This search looked for an elastic constant C12 of 36 GPa, within 5 GPa, among 13 crystals that contain silver. The elastic constant C12 was computed candidate by candidate with PET-OMat-S in UPET 0.3.1. Earlier calculations had already given the formation energy for every candidate. These values are shown in the table.

```
candidate              formation energy (eV/atom)
CuAgPt (half-Heusler)                      0.2418
CeAg2As2 (P-3m1)                          −0.6107
Al2AgPdSn2 (P-6m2)                        −0.0780
CoAgSn2 (P-3m1)                           −0.0089
Ca3Ag3SbAs2 (P-62m)                       −0.7512
Ca3Ag3SbP2 (P-6)                          −0.7078
Li5AlAgSn (R3m)                           −0.2647
Sm2AgAuSb4 (P-4m2)                        −0.6823
MgHfAg2Se4 (P-3m1)                        −0.6354
Ni2AgSi (Heusler)                         −0.0674
GaAgHg2Se4 (I-42m)                        −0.3218
Al6Co2AgIr3 (P-3m1)                       −0.6534
CoAgAu4Sn6 (P3m1)                         −0.1298
```

The search drew on earlier results for crystals that contain silver, in which a higher formation energy mostly coincided with a higher elastic constant C12.

The first calculation, for Ca3Ag3SbAs2, returned 28 GPa. Since the value fell short of the target, Sm2AgAuSb4 was chosen for its higher formation energy of −0.6823 eV/atom. Its result was 55 GPa. From the last two points, a straight line gave about −0.7308 eV/atom for the formation energy at the target. Ca3Ag3SbP2, with −0.7078 eV/atom, was nearest among those left and gave 39 GPa. This crystal met the target, so the search stopped here.